For AlInAsP (Pmm2), we want the biaxial strain in the (001) plane at which its minimum direct gap equals 0.969 eV within 0.006 eV. Runs with revPBE+D3(BJ) in CP2K 2026.2 settle this. Before these calculations, the structures were relaxed with a different method, PBE. Calculations were possible only at -3, -1.5, 0, +1.5 and +3 %.

We start at 0 %, which gives 0.926 eV. This is too low, but a single point does not show the direction, so we make a second run at +1.5 %. The result is 0.887 eV. A straight line through the last two runs reaches the target at about -1.7 %. The nearest available setting is -1.5 %, which gives 0.955 eV. The direction was right, the step too small. At -3 %, further on, the result is 0.971 eV. With this result inside the tolerance, we can stop the search.